**Locating a target volume per atom for GaAl3N4 (P3m1) by varying the strain along [0001] under uniaxial stress**

To find the strain along [0001] under uniaxial stress that brings the volume per atom of GaAl3N4 (P3m1) to 10.968 Å³ within 0.008 Å³, a series of PBEsol calculations was run in GPAW. Calculations are, however, available only at -0.8, 0, +0.8 and +1.6 %, so the answer must be drawn from these settings alone.

Starting at 0 %, one obtains 10.868 Å³. Because stretching a crystal usually gives it more volume, a value that is too low indicates which side of the range to explore. The next run, at +1.6 %, yields 10.969 Å³.

This agrees with the target of 10.968 Å³ to within the tolerance, and the search ends after two runs. Interpolation indicates that exactly 10.968 Å³ lies at about +1.584 %.